## Search for the biaxial strain in the (0001) plane that gives In2AsP (P3m1) the wanted minimum direct gap

At which biaxial strain in the (0001) plane does the minimum direct gap of In2AsP (P3m1) reach 0.458 eV, within 0.010 eV? This was determined with HSEsol calculations in the unnamed code. Structural relaxation had been carried out separately with r2SCAN, prior to the calculations reported here. Runs are restricted to 0, +1, +2 and +3 %.

Starting at 0 %, the calculation yields 0.653 eV.

The first run was made at one end of the available range, and its result was too high. Only settings on one side of it therefore remain, and the next run uses +1 %, which gives 0.599 eV.

Joining the last two runs by a straight line gives an estimate of about +3.6 %, and the closest setting that can be used, +3 %, gives 0.359 eV.

A linear estimate from the last two points puts the target near +2.2 %, so the next run is at +2 %, the closest available setting. It yields 0.461 eV.

At +2 %, the value of 0.461 eV agrees with 0.458 eV within the tolerance.